This section records a search among 11 crystals of space group P6/mmm for one with a density of 13.9 g/cm³, within 0.5 g/cm³. Each candidate was calculated in turn with LDA in SIESTA 5.4.2. The mean atomic mass of each candidate is already known and is listed below.

```json
[
  {"candidate": "In", "mean atomic mass (u)": 114.82},
  {"candidate": "Li3N", "mean atomic mass (u)": 8.71},
  {"candidate": "YCu5", "mean atomic mass (u)": 67.77},
  {"candidate": "HfB2", "mean atomic mass (u)": 66.70},
  {"candidate": "Li3As", "mean atomic mass (u)": 23.94},
  {"candidate": "BaGa5", "mean atomic mass (u)": 80.99},
  {"candidate": "BaAu5", "mean atomic mass (u)": 187.03},
  {"candidate": "SrGa2Au3", "mean atomic mass (u)": 136.33},
  {"candidate": "Li3P", "mean atomic mass (u)": 12.95},
  {"candidate": "WS3", "mean atomic mass (u)": 70.00},
  {"candidate": "NaAu5", "mean atomic mass (u)": 167.97}
]
```

Among crystals of space group P6/mmm, earlier results show that those with a higher mean atomic mass mostly have a higher density. I used this to guide the choice.

A first run for HfB2 gives 11.6 g/cm³. The result lies below the target, so the next candidate was BaGa5, with a higher mean atomic mass of 80.99 u. Its result is 6.4 g/cm³. Against the rule of thumb, BaGa5 took the result further from the target. The mean atomic mass alone does not decide the outcome, and the search goes on. Since the result is too low, the next candidate has a higher mean atomic mass. I chose NaAu5 (167.97 u), which gives 14.2 g/cm³. I therefore take this crystal as the answer to the search, after three runs in total.